Which of 9 crystals that contain tungsten has a density of states near the Fermi level of 0.52 states/eV per atom, within 0.01 states/eV per atom? To answer this, the density of states near the Fermi level of one candidate after another is calculated with MS2 in GPAW. Structural relaxation was carried out in advance with PBEsol, and the values were calculated for those structures.

The mean atomic mass is already known for each candidate and is listed in the following table.

```
candidate,structure,mean atomic mass (u)
WMo2,CdI2 type,125.2
TaVWC3,P3m1,75.3
TiTaWC3,P3m1,74.8
WP,I4_1md,107.4
WSiGe,I4mm,94.9
HfTaWC3,P3m1,96.6
TiWN2,P-6m2,64.9
TaWSi3Ge,Amm2,86.9
Ga3W,I4/mmm,98.3
```

In earlier results for crystals that contain tungsten, candidates with a higher mean atomic mass have mostly had a higher density of states near the Fermi level. This is used here to narrow the choice.

We begin with HfTaWC3, for which the calculation gives 0.33 states/eV per atom.

Since the last result is too low, WP is chosen next for its higher mean atomic mass of 107.4 u. The calculation gives 0.52 states/eV per atom.

This crystal meets the requirement, and the search is complete after two runs.